### Finding the biaxial strain in the (001) plane that gives YSc2InN4 (Pmm2) a target density

We want the density of YSc2InN4 (Pmm2) to come to 5.823 g/cm³, give or take 0.020 g/cm³, and we look for the biaxial strain in the (001) plane that does this. Each run is a PET-OMAD-S calculation in UPET. The available settings are -2, -1, 0, +1 and +2 %, and no others can be used for a run.

Our first calculation is at 0 %. It gives 5.899 g/cm³.

The value so far is too high. Since stretching a crystal usually lowers its density, the next run uses +1 %, which gives 5.814 g/cm³. This is close enough to 5.823 g/cm³, so the search is complete after two runs.